Using PBE in the unnamed plane-wave code, we went through 10 crystals that contain selenium one candidate at a time, looking for one with a Debye temperature of 184 K, within 4 K.

Earlier calculations give the volume per atom for every candidate, as summarised in the following table.

| candidate | volume per atom (Å³) |
|---|---|
| MgMnSe2 (P-4m2) | 25.8 |
| CdAg2GeSe4 (I-42m) | 27.3 |
| Na3SbSe3S (R3m) | 26.5 |
| CdPb2Te2Se (P-3m1) | 31.3 |
| Mg3ZnSe4 (Pm-3m) | 20.5 |
| K2Li2GeSe4 (Fddd) | 27.5 |
| Cd6Te2SeS3 (P31m) | 29.8 |
| Ge4TeSe3 (R3m) | 25.1 |
| ZnCdSe2 (R3m) | 26.6 |
| Sn2SeS3 (R-3m) | 25.4 |

Earlier results for crystals that contain selenium show that those with a larger volume per atom mostly have a lower Debye temperature, and we use this to guide the choice among them. First in line is K2Li2GeSe4. Its Debye temperature is 192 K. Being above the target, this calls for a candidate with a larger volume per atom. Cd6Te2SeS3, at 29.8 Å³, gives 183 K. This is close enough to 184 K to satisfy the tolerance, and we take this crystal as the result.